**Finding the strain along [110] under uniaxial stress that gives Ge3N4 (Fd-3m) a chosen minimum direct gap**

Using PBE+D3 in VASP, we search for the strain along [110] under uniaxial stress at which the minimum direct gap of Ge3N4 (Fd-3m) comes to 1.60 eV, allowing a deviation of 0.01 eV. Before these calculations, we relax the crystal structures with PBE. We can run the calculation only at -1, 0, +1 and +2 %.

The search opens with a run at -1 %. It yields 1.88 eV. An extreme setting starts the search, and its result exceeds the target. This leaves candidates on one side only. Among them, 0 % comes next and gives 1.85 eV. We continue in the same direction, since the last step does not go far enough, and run at +1 %. This gives 1.74 eV. Drawing a straight line through the last two results, we expect the target at about +2.3 %. The nearest setting we can use is +2 %, which yields 1.60 eV. This meets the target 1.60 eV within the tolerance and ends the search after four runs.